The search covers 10 crystals with the fcc structure and looks for a Young's modulus of 179.90 GPa within 20.00 GPa. Each candidate is calculated in turn with WC in GPAW. Earlier calculations give the mean nearest-neighbour distance of each candidate:

```
candidate,mean nearest-neighbour distance (Å)
Li,3.079
Rh,2.687
Sc,3.218
Ir,2.714
Ti,2.866
Hf,3.133
Ni,2.455
Co,2.461
Pt,2.780
Ru,2.669
```

Earlier results for crystals with the fcc structure indicate that those with a larger mean nearest-neighbour distance mostly have a lower Young's modulus, and the search uses this.

Ru comes first and gives 499.55 GPa. Next, with a larger mean nearest-neighbour distance: Hf (3.133 Å), giving 123.31 GPa. The last two results give a linear estimate of about 3.063 Å for the mean nearest-neighbour distance, so Li, at 3.079 Å, is next. It gives 14.63 GPa. Li runs against the heuristic: its result lies further from the target. Other factors than mean nearest-neighbour distance matter, so the search continues. Next, with a smaller mean nearest-neighbour distance: Pt (2.780 Å), giving 188.42 GPa. Pt gives 188.42 GPa, which meets the target of 179.90 GPa. The search took four runs.